We look for the biaxial strain in the (110) plane at which VAu4 (I4/m) has a volume per atom of 17.63 Å³. A deviation of up to 0.02 Å³ is accepted. Each run is a SevenNet-l3i5 calculation with SevenNet 0.13.0. The list of possible settings is fixed: -2.4, -1.2, 0, +1.2 and +2.4 %. Runs at other settings are not possible.

Starting point: 0 %. This gives 17.35 Å³. The last result is too low. The relevant physics is that stretching a crystal usually gives it more volume. +1.2 % lies on the side this suggests. Its result is 17.47 Å³. Drawing a straight line through the last two results gives about +2.8 %. The next run is at +2.4 %, the nearest option. The result is 17.62 Å³. This value is close enough to the target of 17.63 Å³. The search took three runs.